At which biaxial strain in the (001) plane does the band gap of La2MgO4 (I4/mmm) equal 2.593 eV, within 0.007 eV? Calculations with PBE in SIESTA settle it. Only -0.8, 0, +0.8 and +1.6 % can be used. Other settings are not available for runs.

First run: at 0 %, the value is 2.545 eV.

That is too low. The direction is not yet known. A second run goes at -0.8 %. It gives 2.497 eV.

The last two runs define a straight line. It meets the target near +0.80 %. The run is made at +0.8 %, the nearest setting, and gives 2.593 eV.

This lies within the tolerance. The search took three runs.